**Finding the share of Zr replaced by Ti at which ZrH2 (I4/mmm) reaches a given mean nearest-neighbour distance**

At what share of Zr replaced by Ti does the mean nearest-neighbour distance of ZrH2 (I4/mmm) reach 2.06 Å, within 0.01 Å? To be settled by PET-OMAD-S calculations in UPET. The available settings are 0, 25, 50 and 100 %. No runs are possible between or beyond them.

The first calculation, at 100 %, comes out at 1.89 Å. A value below the target at the end of the range leaves only one direction open. The run with 50 % comes next and gives 1.95 Å. Moving on in the same direction to 25 %, since the last step fell short, gives 1.97 Å. Still short of the target after the last step, so further in the same direction, to 0 %. Result: 2.06 Å. This is close enough to 2.06 Å, so the search ends here, after four runs.